Selecting a crystal by formation energy from crystals that contain molybdenum

This section looks among 13 crystals that contain molybdenum for one whose formation energy lies within 0.03 eV/atom of -1.16 eV/atom. Each candidate was calculated in turn with LDA in VASP 6.6.1.

For each candidate, the volume per atom was already available from earlier calculations. These values are as follows.

| candidate | structure | volume per atom (Å³) |
|---|---|---|
| AlCo6Mo | P4/mmm | 10.59 |
| Ta3Mo5 | Im-3m | 15.85 |
| Rh5Mo | P-62m | 13.49 |
| NbWMo | Fmm2 | 15.83 |
| NbV8MoSi6 | I-42m | 13.04 |
| MoP | WC type | 14.00 |
| ZrMo2N3 | P6_322 | 10.35 |
| Al6CuRuMo | I4mm | 16.47 |
| TaNbNi12Mo2 | Pmm2 | 11.36 |
| VMo | CsCl type | 13.71 |
| TaMoCN | P3m1 | 10.35 |
| WMoSi2Ge2 | C2/m | 13.91 |
| AlCo2Mo | Heusler | 11.96 |

Earlier results show a tendency among crystals that contain molybdenum: a larger volume per atom mostly goes with a higher formation energy. This served as a guide for the choice.

A first calculation for NbWMo gave -0.07 eV/atom. This is too high, so I turned to a crystal with a smaller volume per atom: ZrMo2N3, whose volume per atom is 10.35 Å³. It gave -1.17 eV/atom. That places the crystal within the tolerance, and the search among the candidates ended there.